Which of these 10 crystals that contain titanium has a density of 10.6 g/cm³, within 0.2 g/cm³? To answer that, the candidates were calculated one at a time with PBEsol in VASP. For each candidate, the mean atomic mass is already known, as listed below.

```
candidate              mean atomic mass (u)
YTiO3 (P6_3/mmc)                       37.0
Hf2TiC3 (P2/m)                         73.5
Na2TiCrO6 (P4/mmm)                     24.2
Ti3NbCo8 (R3m)                         59.0
Ti3PdSi2Ge2 (Pm)                       56.4
Zr2TiTa5Si4 (Cmm2)                    104.0
Ti2WSi2Ge4 (C2)                        69.6
ZrHf2TiO8 (P2)                         52.0
Hf2Ti2N3 (R3m)                         70.7
TiRhSb (half-Heusler)                  90.8
```

Among crystals that contain titanium, a higher mean atomic mass has mostly gone with a higher density in earlier results. I used that to guide the choice.

Starting with Ti3NbCo8, the calculated density is 8.3 g/cm³. Since the value falls short, the next candidate is TiRhSb, whose mean atomic mass of 90.8 u is higher. The result is 8.1 g/cm³. The result for TiRhSb moved away from the target, against the rule of thumb, so the mean atomic mass is not all that counts. The search goes on. Since the value falls short, the next candidate is Zr2TiTa5Si4, whose mean atomic mass of 104.0 u is higher. The result is 10.5 g/cm³. This crystal is the answer, since its result is within the tolerance of the target.